**Finding the biaxial strain in the (100) plane at which Th3Si2 (P4/mbm) reaches a chosen density of states near the Fermi level**

The question here is at which biaxial strain in the (100) plane the density of states near the Fermi level of Th3Si2 (P4/mbm) reaches 0.75 states/eV per atom, within 0.01 states/eV per atom. Calculations with r2SCAN+SOC in the unnamed plane-wave code answer it. For the crystal structures, a relaxation with another method, r2SCAN, was done first. Since the calculations can only be done at -2, -1, 0, +1 and +2 %, the question really comes down to which of these settings gets closest.

A first run at 0 % gives 0.77 states/eV per atom. That lies above the target, and from one run there is no way to know the right direction. So I checked +1 %, and it gives 0.80 states/eV per atom. From the last two runs, a linear estimate gives about -0.7 %. Taking the nearest available setting, -1 %, the result is 0.75 states/eV per atom. This result is within the tolerance, which ends the search.